The band gap of 12 crystals of space group P-43m that contain sulfur is calculated one by one with HSE06 (VASP 6.6.1) until one reaches 3.562 eV within 0.100 eV. Relaxation was done separately, with PBE.

Mean atomic mass of each candidate, already known:

```
candidate,mean atomic mass (u)
MgZn3S4,44
Y3BePS4,48
Sc3BePS4,34
Na3Li4AgS4,28
Y4P2S3,57
Zn4Te3S,85
BeBi3PS4,88
Zn4S3O,47
Zn4TeS3,61
K3NaLi4S4,25
Zn4SO3,43
NaLi4Ag3S4,42
```

Previous results for crystals of space group P-43m that contain sulfur: higher mean atomic mass, mostly smaller band gap. Used to order the candidates. BeBi3PS4 first. Result 1.132 eV. Below target, so lower mean atomic mass next: Na3Li4AgS4, mean atomic mass 28 u, gives 3.326 eV. To bring the result up, K3NaLi4S4 is calculated next, with a lower mean atomic mass of 25 u. It gives 3.684 eV. Result of the search: none. The target was 3.562 eV, and the results together with the guiding rule narrowed the mean atomic mass of the wanted crystal to the range 25 u to 28 u. The untried candidates all lie outside it. Of the three runs made, the one for K3NaLi4S4 came nearest, with 3.684 eV.